# Search for a target effective hole mass among crystals that contain silicon

To identify which of 13 crystals that contain silicon has an effective hole mass of 1.009 mₑ within 0.100 mₑ, we compute the effective hole mass of individual candidates sequentially with r2SCAN+rVV10 in VASP 6.6.1. The crystal structures were relaxed beforehand with r2SCAN.

The following table gives the minimum direct gap of the candidates, taken from previous calculations.

| candidate | minimum direct gap (eV) |
|---|---|
| Si2GePbO8 (P3m1) | 1.311 |
| Mg2SiGeO6 (Cc) | 4.252 |
| Na2CaSiO4 (I-42m) | 5.167 |
| MgSiAsP (I2_12_12_1) | 1.513 |
| K2CaSiO4 (I-42m) | 4.290 |
| ZrSiGe2O6 (Amm2) | 3.445 |
| Si2SnN4 (Imma) | 2.282 |
| ZrSiSn2O6 (Amm2) | 2.329 |
| Si3GeO8 (Pmmm) | 4.857 |
| Si5SnC6 (R3) | 2.980 |
| MgZnSi2As4 (I-4) | 1.441 |
| ZrSi3C4 (P3m1) | 1.437 |
| CdCu2SiTe3Se (Cm) | 0.637 |

Earlier results for crystals that contain silicon show that those with a larger minimum direct gap mostly also have a larger effective hole mass. This tendency guides the choice of candidates. For the first candidate, ZrSiGe2O6, the calculation yields 0.862 mₑ. The value lies below the target. The next candidate, K2CaSiO4, has a larger minimum direct gap of 4.290 eV and gives 2.690 mₑ. The result being too high, the search proceeds to Mg2SiGeO6, whose minimum direct gap of 4.252 eV is smaller. It returns 2.346 mₑ. We report a negative outcome for this search. The available results, together with the rule used to guide it, place the minimum direct gap of the wanted crystal between 3.445 eV and 4.252 eV. No candidate that remains untested falls in this window. Among the crystals evaluated, ZrSiGe2O6 came closest, with 0.862 mₑ.